The task is to find, among 8 crystals that contain hydrogen, one with a transverse speed of sound of 2.50 km/s within 0.04 km/s. Candidates are calculated one by one with LDA in SIESTA. For each candidate, the mean atomic mass is already available:

```
candidate  structure  mean atomic mass (u)
KMgHBr2         Pmmm                    45
AgH         wurtzite                    54
BaSrH4        P4/mmm                    38
Na4H3Cl        Pm-3m                    16
BaCaLi2H6      Fm-3m                    20
ZrH2          I4/mmm                    31
TiH2          I4/mmm                    17
Na4H3I         Pm-3m                    28
```

For crystals that contain hydrogen, earlier results link a higher mean atomic mass to a lower transverse speed of sound in most cases. The choice of the next candidate follows this trend.

The search starts with Na4H3Cl, which gives 3.44 km/s. The value is too high. With a higher mean atomic mass of 38 u, BaSrH4 is next and gives 2.50 km/s. This crystal meets the target of 2.50 km/s within the tolerance and is the one that was looked for.